The question for Ba2ZrTiO6 (Fm-3m) is at which strain along [110] under uniaxial stress its maximum zone-centre phonon frequency without LO shift reaches 771.47 cm⁻¹, within 0.60 cm⁻¹. I am answering it with PBEsol calculations in the unnamed plane-wave code. For this question I am limited to the settings 0, +0.5, +1 and +1.5 %, and I cannot place runs between them.

At +1 % I get 772.82 cm⁻¹. That is too high, but from one run I cannot yet say which way the setting should change. A second run at 0 % gives 778.83 cm⁻¹. The last step went the wrong way, so I went to +1.5 % on the other side. It gives 770.00 cm⁻¹. The results for +1 % and +1.5 %, two neighbouring settings, bracket the target of 771.47 cm⁻¹, but both are outside the tolerance, so the search ends without a match. My closest result is 772.82 cm⁻¹, for +1 %. A straight line between the two results meets the target at about +1.24 %.

For reference, here are the runs from this report in the order in which I carried them out.

```
strain (%)  max. phonon at Γ, no LO shift (cm⁻¹)
1                                         772.82
0                                         778.83
1.5                                       770.00
```